The band gap of InSe (P6_3/mmc) is to be brought to 0.230 eV, within 0.005 eV, by choosing the strain along [11-20] under uniaxial stress. The calculations use VASP 6.6.1 with LDA+SOC. The crystal structures had been relaxed beforehand with r2SCAN+D3(BJ). Calculations can be done at -1, -0.5, 0 and +0.5 % and at no other setting.

The search begins at 0 %, with a result of 0.199 eV.
The value is too low. Since a single run does not show the direction, a second one follows at -1 % and gives 0.262 eV.
The last two runs, joined by a straight line, point to about -0.49 %. At -0.5 %, the nearest setting available, the result is 0.230 eV.
This is within the tolerance, and the search ends.

Every run described above is included in the table below, which keeps the order in which the runs were made.

| strain (%) | band gap (eV) |
|---|---|
| 0 | 0.199 |
| -1 | 0.262 |
| -0.5 | 0.230 |